## Finding the share of Ge replaced by C that gives GeSn (zinc blende) the wanted maximum zone-centre vibration frequency

Calculations with the unnamed plane-wave code at the PBEsol level are employed to determine the share of Ge replaced by C at which the maximum zone-centre vibration frequency of GeSn (zinc blende) equals 637.90 cm⁻¹ within 20.00 cm⁻¹. Calculations are available only at 0, 25, 50, 75 and 100 %, so the answer has to be drawn from these settings.

The opening run is made at 0 % and returns 227.35 cm⁻¹. A value that is too low at the very end of the range leaves only the settings on one side to be tried, and the search accordingly moved to 25 %, where the result was 450.05 cm⁻¹. A linear estimate based on the two latest runs gives roughly 46 %, and the calculation at the closest available setting, 50 %, returns 473.71 cm⁻¹. Since the change so far is in the right sense but too small, the calculation is repeated further along at 100 % and yields 631.33 cm⁻¹. This lies within the tolerance, and the search ended there.